For La5Pb3 (P6_3/mcm), the biaxial strain in the (0001) plane was sought at which the density equals 7.523 g/cm³, within 0.010 g/cm³. The answer was obtained from PBE calculations in VASP. The settings at which runs are possible are limited to -1.2, 0, +1.2 and +2.4 %.

A first run was made at 0 % and gave 7.692 g/cm³. Because the result so far was too high and stretching a crystal usually lowers its density, +1.2 % was chosen next. It gave 7.602 g/cm³.

A linear estimate from the last two runs puts the target at about +2.3 %, so the nearest setting available, +2.4 %, was used next. It gave 7.529 g/cm³. With this result the target of 7.523 g/cm³ is reached within the tolerance, and the search was ended after three runs.